Searching crystals of three elements for a target elastic constant C33

Among 10 crystals of three elements, one with an elastic constant C33 of 20.5 GPa is sought. The tolerance is 3.0 GPa. Candidates are calculated one after the other with r2SCAN+rVV10 in the unnamed plane-wave code. Each candidate already has a calculated mean nearest-neighbour distance. The values are as follows.

```
candidate,structure,mean nearest-neighbour distance (Å)
NbSnS4,P-3m1,2.5214
SnPb2I6,P-3m1,3.2189
CsAuO,I4/mmm,2.3459
WMoSe4,P-6m2,2.5290
FeH2O2,P-3m1,1.1975
WMoTe4,P-6m2,2.7216
NiH2O2,P-3m1,1.1841
GaAlAs2,P-4m2,2.4486
As2Te2Se,R-3m,2.8032
BaHgO2,R-3m,2.1405
```

Earlier results cover crystals of three elements. In them, a lower elastic constant C33 usually accompanies a larger mean nearest-neighbour distance. That trend guides which candidate comes next.

CsAuO is calculated first. Its elastic constant C33 is 59.6 GPa. This lies above the target. The search moves to a larger mean nearest-neighbour distance. The candidate is As2Te2Se (2.8032 Å), and it gives 36.1 GPa. A straight line through the last two results puts the target at a mean nearest-neighbour distance of about 3.1068 Å. Of the remaining candidates, SnPb2I6 comes nearest, at 3.2189 Å. It gives 19.4 GPa. That is the crystal looked for. No further candidates are needed.